For Pt3IrSi4 (Cm), the strain along [001] under uniaxial stress giving a volume per atom of 15.009 Å³ within 0.004 Å³ is located with PET-OMat-S calculations in UPET 0.3.1. Runs are restricted to -1.5, -1, -0.5 and 0 %, and no other settings can be used.

Starting at 0 %, the result is 15.063 Å³. It is known that stretching a crystal usually gives it more volume. With the current value too high, -0.5 % was therefore chosen next, and 15.035 Å³ was obtained. A linear estimate from the last two runs puts the target near -0.96 %. At -1 %, the closest setting available, 15.008 Å³ is obtained. This result lies within the tolerance of the target value, so no further runs were made.

The runs are summarised in the following table, in order of execution.

| strain (%) | volume per atom (Å³) |
|---|---|
| 0 | 15.063 |
| -0.5 | 15.035 |
| -1 | 15.008 |